At which thickness of a film with (100) faces does the density of states near the Fermi level of MnFe5 (C2/m) come to 1.199 states/eV per atom, within 0.010 states/eV per atom? We determine this with PBEsol in the unnamed plane-wave code. Only the settings 3.4, 6.8, 10.2 and 13.6 Å are open to calculation.

Our first run uses 3.4 Å and returns 1.416 states/eV per atom. A first result above the target at the outermost setting leaves only one direction open. The search therefore turns to 6.8 Å and finds 1.193 states/eV per atom. This lies within the tolerance of the target, so the search ends.